### Finding the right share of Se replaced by S for the volume per atom of PtSe2 (CdI2 type)

We looked for the share of Se replaced by S that brings the volume per atom of PtSe2 (CdI2 type) to 20.47 Å³, with a tolerance of 0.10 Å³, using r2SCAN+D3(BJ) in VASP. Only the settings 0, 25, 50, 75 and 100 % were possible for the runs.

We started at 75 % and got 19.25 Å³. The value is below the target, but from a single run we do not know in which direction to move. A second run at 50 % gives 19.64 Å³. The direction was right but the step too short. At 0 %, further along, the result is 20.89 Å³. A straight line through the last two runs reaches the target at about 17 %. The nearest setting we can use is 25 %, and it gives 20.49 Å³. This meets the target of 20.47 Å³ within the tolerance, which ends the search.